The question addressed is which biaxial strain in the (001) plane gives GeO2 (rutile) a band gap of 0.89 eV to within 0.02 eV. The answer comes from a series of revPBE+D3 calculations in SIESTA. Calculations are limited to a fixed set of settings, namely -2, -1, 0, +1 and +2 %.

Starting at 0 %, the workflow obtains 0.79 eV. Because the result is too low and one run cannot tell which way to go, +1 % is tried as a second setting, giving 0.72 eV. The linear estimate from the last two runs is about -1.4 %. Taking the nearest available setting, -1 %, the calculation gives 0.88 eV. With this, the target of 0.89 eV is met within the tolerance, and no further runs are needed.